# The density of states near the Fermi level of ZrMn6Al3As3 (P-6m2) as a function of biaxial strain in the (0001) plane

At which biaxial strain in the (0001) plane does the density of states near the Fermi level of ZrMn6Al3As3 (P-6m2) reach 0.62 states/eV per atom, within 0.01 states/eV per atom? This is answered here by calculations with PBEsol in VASP. For reference, the available settings are 0, +1.5, +3 and +4.5 %, and no others.

The first run, at 0 %, gives 0.66 states/eV per atom.

A value above the target at the outermost setting leaves settings on one side only. The next, +1.5 %, yields 0.62 states/eV per atom. This falls within the tolerance, so the search is complete.